The target was a band gap of 3.494 eV, within 0.200 eV, and the candidates were 12 crystals that contain calcium. I calculated them one at a time with HSE06 in VASP. The table below lists the volume per atom of each candidate, taken from earlier calculations.

| candidate | volume per atom (Å³) |
|---|---|
| Ca2Mg4Se3S3 (P2/c) | 20.72 |
| Ca3CdF8 (Pm-3m) | 13.62 |
| Ca6SiSnO2 (Fm-3m) | 21.74 |
| Ba2Ca2BiSbS (I4mm) | 35.93 |
| CaGe2O5 (C2/c) | 11.45 |
| Ca8Bi3AsO2 (Amm2) | 25.83 |
| Ca2HfO4 (I4/mmm) | 14.06 |
| CaZrO3 (I4/mcm) | 13.15 |
| Ca6SiGeO2 (Fm-3m) | 20.98 |
| Ca2PbO4 (I4/mmm) | 15.04 |
| CaPb3 (Cu3Au type) | 29.70 |
| CaH2 (fluorite) | 13.31 |

I relied on a trend seen in earlier results for crystals that contain calcium: a larger volume per atom mostly came with a smaller band gap. The first candidate was Ba2Ca2BiSbS, and its band gap came out as 1.077 eV. Since the value was too low, I went for CaPb3, with a smaller volume per atom of 29.70 Å³. It came out at 0.000 eV. The step to CaPb3 led away from the target, against expectation, so the volume per atom did not tell the whole story. The search continued. Since the value was too low, I went for Ca2Mg4Se3S3, with a smaller volume per atom of 20.72 Å³. It came out at 3.403 eV. With this crystal inside the tolerance, the search was complete after three runs.